Screening crystals of space group Cmmm by formation energy

Which of 10 crystals of space group Cmmm has a formation energy of -2.1673 eV/atom, within 0.1000 eV/atom? The formation energy is calculated with MACE-MPA-0 in MACE 0.3.16, one candidate at a time.

The mean atomic mass of each candidate is already known and is listed below.

| candidate | mean atomic mass (u) |
|---|---|
| ZrGe3O8 | 36.43 |
| SrPd3Pt2 | 132.84 |
| Cu3Ir | 95.71 |
| TiSi2SnO8 | 29.23 |
| BaCaZr2O6 | 45.59 |
| Al6NiPt2Ru3 | 76.16 |
| Ba4SrZr5O15 | 53.32 |
| Ta3NbC4 | 85.47 |
| MgBi2O6 | 59.81 |
| Fe5NiPt2 | 91.01 |

Earlier results for crystals of space group Cmmm show that those with a higher mean atomic mass mostly have a higher formation energy, which helps guide the choice.

Candidate one is Cu3Ir, and it gives 0.0725 eV/atom.

That is too high, so a crystal with a lower mean atomic mass is next: ZrGe3O8, whose mean atomic mass is 36.43 u. It gives -2.1292 eV/atom.

The candidate ZrGe3O8 meets the target with -2.1292 eV/atom, after two runs.